At which biaxial strain in the (0001) plane does AlInO3 (R3c) attain a strain normal to the plane of 0.709 % (tolerance 0.100 %)? This is addressed with PBE calculations performed in VASP 6.6.1. Calculations are available only at the following settings: -2, -1, +1 and +2 %.

Starting at -2 %, the calculation returns 1.404 %. The result so far is too high. Given that a crystal that is stretched in a plane usually gets thinner across it, +1 % is chosen next and yields -0.665 %. From a straight line through the last two runs, the target lies at about -1.0 %. The run at -1 %, the closest available setting, gives 0.690 %. With this result inside the tolerance, the search concludes after three runs.